Our goal is a lattice parameter c of 7.056 Å, within 0.020 Å, among 8 crystals of space group P3_212. We run PET-OMat-S in UPET 0.3.1 on one candidate at a time.

The table below lists the mean atomic mass of each candidate, which is already known.

| candidate | mean atomic mass (u) |
|---|---|
| AlMoGe | 65 |
| HfTaSi | 129 |
| TaSiGe | 94 |
| TaSiSn | 109 |
| AlMoSi | 50 |
| TaGaSi | 93 |
| TaSiAs | 95 |
| TaSiC | 74 |

Earlier results for crystals of space group P3_212 show that those with a higher mean atomic mass mostly have a larger lattice parameter c. We use this to guide the choice.

We start with AlMoGe, which gives 6.691 Å.

We are below the target. The next crystal, TaSiGe, has a higher mean atomic mass (94 u) and gives 6.704 Å.

Too low. We pick TaSiSn, whose mean atomic mass is higher at 109 u, and obtain 7.031 Å.

The value is below the target, so we go to a higher mean atomic mass. HfTaSi, with 129 u, gives 7.258 Å.

The search stops here with no hit. Judging from the results and the selection rule, the mean atomic mass of the wanted crystal should lie between 109 u and 129 u, and no candidate left on the list has a mean atomic mass in that window. For reference, the nearest value came from TaSiSn: 7.031 Å.